## Screening crystals with the rock-salt structure by Fermi velocity

Among 12 crystals with the rock-salt structure, we look for a Fermi velocity of 7.8 ×10⁵ m/s, within 0.1 ×10⁵ m/s. Calculations with SCAN in GPAW 26.7.0 test the candidates one after another. All structures come from an earlier relaxation with PBEsol. For every candidate, the mean atomic mass is known in advance:

```
candidate  mean atomic mass (u)
ScS                          39
SnAs                         97
LaSe                        109
AlAs                         51
NbC                          52
FeO                          36
ZrN                          53
CuS                          48
TiN                          31
TaC                          96
YS                           60
InAs                         95
```

For crystals with the rock-salt structure, earlier results help. When the mean atomic mass is higher, the Fermi velocity is mostly higher as well. The choice follows this trend.

First up: NbC, with a Fermi velocity of 8.6 ×10⁵ m/s.

Too high. We move to a lower mean atomic mass and pick CuS (48 u). The result is 8.0 ×10⁵ m/s.

Above target, so the search turns to a lower mean atomic mass. ScS has 39 u and gives 7.8 ×10⁵ m/s.

It meets the tolerance. This crystal is the answer, found after three runs.